For CdS (wurtzite), the question was which thickness of a film with (10-10) faces would bring the minimum direct gap to 1.276 eV, within 0.020 eV. Runs with PBE in GPAW 26.7.0 were made to settle it. Calculations were limited to the settings 7.3, 10.9, 14.5 and 18.2 Å.

A first run was made at 10.9 Å. It gave 1.429 eV. The value was too high. Since one run could not tell us the direction, we tried 14.5 Å next and obtained 1.335 eV. The last step went the right way but not far enough, so the next run was made further on, at 18.2 Å. It gave 1.273 eV. This was within the tolerance of the target, and the search ended after three runs.